There are 11 crystals of two elements to choose from, and the aim is a minimum direct gap of 1.253 eV, within 0.080 eV. Each candidate's minimum direct gap is computed separately at the SOGGA level in VASP.

The volume per atom of every candidate is already known from previous calculations. The values are as follows.

| candidate | structure | volume per atom (Å³) |
|---|---|---|
| Al4C3 | R-3m | 11.44 |
| TiO2 | I4_1/amd | 11.29 |
| PtS | P4_2/mmc | 18.09 |
| ZnTe | zinc blende | 27.59 |
| ZnTe | wurtzite | 27.60 |
| ZnTe | P6_422 | 24.74 |
| GeO2 | rutile | 9.37 |
| BeO | P4_2/mnm | 7.14 |
| WO3 | P6/mmm | 15.02 |
| Cu2O | Pn-3m | 12.52 |
| ZnSe | zinc blende | 22.16 |

Which candidate to try is decided with reference to crystals of two elements, for which earlier work shows that a larger volume per atom is mostly accompanied by a smaller minimum direct gap.

Starting with ZnTe (P6_422), one obtains a minimum direct gap of 0.538 eV.

The value lies below the target, and ZnSe, whose volume per atom of 22.16 Å³ is smaller, is tried next. The result is 1.285 eV.

The result agrees with the target of 1.253 eV to within the tolerance, so this crystal is the one required.